Log: screening films with (010) faces by ionisation energy

I am searching 16 films with (010) faces for an ionisation energy of 6.0 eV, within 0.1 eV, calculating one candidate at a time with PBE in CP2K.

From earlier calculations I already have the band gap of each candidate:

```
candidate        crystal structure                     film  band gap (eV)
AlBN2(010)                       –  10 Å, Al at the surface            2.1
MgSiN2(010)                 Pna2_1                   13.0 Å            3.0
Sb4Te5Se(010)                   Cm                    6.3 Å            0.5
LaBO3(010)                  P2_1/m                    7.7 Å            3.8
Si3Sn(010)                    Fmm2          9.7 Å, H-capped            0.9
LaTaO4(010)                 Cmc2_1                   22.5 Å            3.3
ZnGeN2(010)                 Pna2_1                   16.2 Å            1.6
Sc2AlInN4(010)                C2/m                    4.8 Å            0.3
Si2GeC(010)                     Cm                    3.4 Å            0.9
Li3Zn2SbO6(010)               C2/m                    9.2 Å            2.3
SiGeN2O(010)                    Cc                   11.4 Å            2.3
AlGaInAs3(010)                Imm2                    6.2 Å            0.3
PbCO3(010)                    Pnma                   10.5 Å            3.4
CsRbAu2Se2(010)               Amm2                    3.6 Å            1.2
Ca2BrF3(010)                     –   7 Å, Br at the surface            4.8
Ge2TeS(010)                     Cm                   12.1 Å            1.0
```

For films with (010) faces, earlier results suggest that when the band gap is larger, the ionisation energy is mostly higher as well. That guides my next pick.

1. Starting with MgSiN2(010), I get an ionisation energy of 5.6 eV.
2. That falls short, so I went to a larger band gap with PbCO3(010) (3.4 eV): 6.8 eV.
3. By a straight line through the last two points, the target lies at a band gap of about 3.1 eV. Of the candidates left, LaTaO4(010) is closest with 3.3 eV. It gives 6.1 eV.

Good enough: this crystal meets the target, and it took three runs.